The workflow varies the biaxial strain in the (11-20) plane for YGaN2 (P3m1). It stops when the calculated minimum direct gap is within 0.009 eV of 1.176 eV. All runs use LDA in VASP 6.6.1. Only the settings -2.25, -1.5, -0.75 and 0 % are available for runs.

At 0 %, the first run gives 1.283 eV. The first run used the setting at one end of the range, and its value is too high. Only settings on one side of it remain. The next run uses −1.5 %. It gives 1.178 eV. The result is close enough to the target. The search finishes after two runs.